The question addressed here is which strain along [1-100] under uniaxial stress yields a density of 12.312 g/cm³ for Ru (hcp), within 0.010 g/cm³. It is answered by vdW-DF3-opt1 calculations in Quantum ESPRESSO 7.5. The set of settings for which runs are possible is limited to 0, +1.2, +2.4 and +3.6 %.

The initial run is performed at +1.2 % and gives 12.389 g/cm³. Because stretching a crystal usually lowers its density, and the current value is too high, the search was moved to +2.4 %. There, 12.306 g/cm³ was obtained. This result meets the target within the tolerance. The search was accordingly concluded, two runs having been made in all. An interpolation between the runs places the exact value of 12.312 g/cm³ at about +2.31 %.